Search among crystals that contain lead for a target maximum zone-centre phonon frequency without LO shift

Search over 8 crystals that contain lead for a maximum zone-centre phonon frequency without LO shift of 717 cm⁻¹, to within 4 cm⁻¹. Calculations: PBE+U in the unnamed code, one crystal at a time.

Table of volumes per atom for the candidates, taken from earlier calculations:

```
candidate   structure  volume per atom (Å³)
Ti2SnPb3O9     P4/mmm                13.065
La2ZrPbO6         R-3                16.794
La2HfPbO6         R-3                16.667
ZrTi2Pb3O9     P4/mmm                13.320
Ba2TiPbO6      P4/mmm                14.606
La2TiPbO6         R-3                15.464
La2SnPbO6         R-3                16.573
HfTi2Pb3O9     P4/mmm                13.247
```

For crystals that contain lead, a larger volume per atom has mostly gone with a lower maximum zone-centre phonon frequency without LO shift in earlier results. This guides the choice here.

Run 1: Ba2TiPbO6, with a maximum zone-centre phonon frequency without LO shift of 674 cm⁻¹. Since the last result is too low, tried ZrTi2Pb3O9 (a smaller volume per atom, 13.320 Å³) and got 706 cm⁻¹. The value is too low, so the next pick has a smaller volume per atom. Ti2SnPb3O9, with 13.065 Å³, gives 720 cm⁻¹. This is the crystal sought (target 717 cm⁻¹). Search stopped after three runs.